### Finding the share of Sr replaced by Ca at which Sr2InPd2 (C2/c) reaches a target volume per atom

For Sr2InPd2 (C2/c), which share of Sr replaced by Ca brings the volume per atom to 23.7 Å³, within 0.1 Å³? We calculate it with r2SCAN, using VASP 6.6.1. Any run has to use one of 0, 25, 50, 75 and 100 %. Settings in between are not available.

Starting from 0 %, we obtain 25.8 Å³.

The first run used an end of the available range and gave a value above the target. Only settings on one side remain, so 50 % is run next. It gives 24.4 Å³.

Fit a straight line to the last two results and the target lands at roughly 75 %. At 75 %, the nearest setting, we get 23.7 Å³.

So 75 % does it, giving 23.7 Å³. In total we needed three runs.